### Search over biaxial strain in the (0001) plane for a wanted volume per atom of HfReSe2S2 (P-6m2)

The aim of this search is to find the biaxial strain in the (0001) plane at which the volume per atom of HfReSe2S2 (P-6m2) reaches 21.29 Å³, within 0.09 Å³. Each setting is checked by a calculation with PBE+D3(BJ) in VASP 6.6.1. Calculations are limited to a fixed set of settings, namely -2.4, -1.2, 0, +1.2 and +2.4 %.

A first calculation at +1.2 % yields 21.02 Å³.

It is known that stretching a crystal usually gives it more volume. With the value so far too low, the workflow continues on the side this indicates and calculates +2.4 %, which yields 21.46 Å³.

No available setting meets the tolerance. The target of 21.29 Å³ lies between the results of the neighbouring settings +1.2 % and +2.4 %, but both miss it by too much. Of the two, +2.4 % comes closest with 21.46 Å³, and linear interpolation places the target at roughly +1.9 %.